### Selection of crystals of the WC type by density

The aim was to find which of 16 crystals of the WC type had a density of 9.453 g/cm³, within 0.400 g/cm³. The density was calculated for one candidate at a time with CHGNet 0.3.0 in the chgnet package. Known values of mean atomic mass for the candidates are listed below.

\begin{tabular}{lr}
\hline
candidate & mean atomic mass (u) \\
\hline
CuRh & 83.2 \\
ZnIn & 90.1 \\
CoCu & 61.2 \\
NbC & 52.5 \\
WP & 107.4 \\
InHg & 157.7 \\
WN & 98.9 \\
CdPd & 109.4 \\
TaN & 97.5 \\
LiPd & 56.7 \\
CdAg & 110.1 \\
WC & 97.9 \\
AlCo & 43.0 \\
LiMg & 15.6 \\
TiCo & 53.4 \\
CoPd & 82.7 \\
\hline
\end{tabular}

For crystals of the WC type, earlier results indicated that the density is mostly higher where the mean atomic mass is higher. This was used to pick candidates.

The first calculation, for LiMg, gave a density of 1.226 g/cm³. To raise the value, a higher mean atomic mass was needed. ZnIn, with a mean atomic mass of 90.1 u, came next and gave 6.728 g/cm³. From the last two results, a straight line pointed to a mean atomic mass of about 127.0 u. The remaining crystal closest to this was CdAg, with 110.1 u. Its result was 9.309 g/cm³. With this, the crystal matching 9.453 g/cm³ had been found, after three runs.